# Searching crystals that contain barium for a crystal with a given effective electron mass

We search 12 crystals that contain barium for one with an effective electron mass of 1.623 mₑ, within 0.050 mₑ, and calculate the effective electron mass with PW91 in SIESTA 5.4.2 for one candidate at a time. The crystal structures come from an earlier relaxation with PBE.

The following table collects the band gap of the candidates from earlier calculations.

```
candidate	band gap (eV)
BaSrHfTiO6 (F-43m)	2.411
BaZrAl2O6 (R32)	3.021
Ba4ZnCd3Se4O4 (Pm)	0.648
Ba3Zr2HfO9 (P-3m1)	3.184
Ba4Zn3CdSe4O4 (Pm)	0.647
BaHfAl2O6 (Imm2)	3.871
Ba2ZnCdSe2O2 (Pm)	0.546
BaCdSeO (Pm)	0.451
Ba3SrSn4O12 (P-42m)	0.804
BaSr3Sn4O12 (P-42m)	1.199
BaTeCNCl (P2_1/m)	2.731
BaSrHfPbO6 (F-43m)	2.008
```

For crystals that contain barium, earlier results show that the effective electron mass mostly rises with the band gap, with a larger band gap giving a larger effective electron mass. This steers the search.

For BaSrHfTiO6, the first candidate, we get 0.639 mₑ. The last value lies below the target, so the next candidate needs a larger band gap. We choose BaHfAl2O6 (3.871 eV), which gives 1.605 mₑ. This is the crystal in question, and the search ends after two runs.